We look for a crystal among 15 crystals that contain hafnium whose maximum zone-centre phonon frequency without LO shift is 607.7 cm⁻¹, to within 10.0 cm⁻¹. Candidates are calculated one by one with PET-OMat-S in UPET 0.3.1. Earlier calculations give the bulk modulus for every candidate, as shown in the following table.

| candidate | bulk modulus (GPa) |
|---|---|
| Hf2VCN2 (P3m1) | 240 |
| Hf3Co4Ni2Si6 (C2/m) | 180 |
| Hf4TiB5 (Immm) | 167 |
| HfTiB2 (Pmn2_1) | 188 |
| HfFe2MoSb2 (R3m) | 140 |
| HfSnS4 (P2_1/c) | 61 |
| ZrHfAl2Fe2 (P-62m) | 135 |
| HfCrN2 (Pmm2) | 230 |
| Hf2TiCN2 (Imm2) | 245 |
| HfWMo2N4 (P2/m) | 317 |
| HfNbAlN3 (P3m1) | 249 |
| Zr2HfC (P6_3/mmc) | 112 |
| Hf4CdPt (C2/m) | 125 |
| BaHfTi2O6 (R3) | 140 |
| HfNiPd2Si4 (Pm) | 135 |

The choice is guided by what earlier results show for crystals that contain hafnium: where the bulk modulus is higher, the maximum zone-centre phonon frequency without LO shift is mostly higher as well. We start with Hf3Co4Ni2Si6. Its maximum zone-centre phonon frequency without LO shift is 505.8 cm⁻¹. The value lies below the target. The next candidate, HfCrN2, has a higher bulk modulus of 230 GPa and yields 614.5 cm⁻¹. This crystal is the one the search was for. It took two runs to find it.